**Finding the biaxial strain in the (0001) plane that gives Al2O3 (R-3) a chosen minimum direct gap**

At what biaxial strain in the (0001) plane does the minimum direct gap of Al2O3 (R-3) come to 7.92 eV, within 0.03 eV? I answered this with PBE0@PBE calculations in GPAW 26.7.0. Before these calculations, the structures were relaxed using a different method, PBEsol. Only a fixed set of settings was available for the calculations, namely -0.8, 0, +0.8 and +1.6 %, so the answer has to be one of these.

A first run was made at 0 %, and the result is 8.36 eV.

Since this is too high and a single run gives no direction, a second run followed at +1.6 %, giving 7.90 eV.

Since this is within the tolerance, the search stopped at this point, having taken two runs.